Among 15 crystals that contain tin, the aim is to find one with a density of 7.03 g/cm³, within 0.20 g/cm³, by calculating the density with SevenNet-l3i5 in SevenNet for one candidate after another. Already known for each candidate is the mean atomic mass, given in the following table.

```
candidate      structure  mean atomic mass (u)
Sn3N4              Fd-3m                    59
Mg4Si2GeSnO12         P1                    27
KScSn2O6            Amm2                    42
ZrHf2SnO8          I-42m                    58
MgSnO3              C2/m                    38
Cd3CuSn2O8            Pm                    55
Mg2SiSnN4            I-4                    31
LiAuSn          P6_3/mmc                   108
GeSnO4            Pmn2_1                    43
SnO2              P3_221                    50
GeSn4C3            P-43m                    73
CoSnO3               R32                    45
Mn3Co3Sn2           P4mm                    72
SnC               P6_3mc                    65
SnPb3S4             Cmmm                   109
```

For crystals that contain tin, earlier results indicate that the density is mostly higher where the mean atomic mass is higher. The search uses this as a guide.

First comes ZrHf2SnO8, with a density of 8.27 g/cm³. That is too high, so a crystal with a lower mean atomic mass comes next: MgSnO3, whose mean atomic mass is 38 u. It gives 5.14 g/cm³. By a linear estimate from the last two results, the target corresponds to a mean atomic mass of about 50 u. The closest remaining candidate, SnO2 at 50 u, gives 4.63 g/cm³. The result for SnO2 went the wrong way, which shows that the mean atomic mass is not the only thing that counts. The search continues from here. Next, because the value is too low, comes Cd3CuSn2O8, whose mean atomic mass of 55 u is higher. Its result is 7.02 g/cm³. Since this is within the tolerance of the target value, this crystal is the one that was looked for, found after four runs.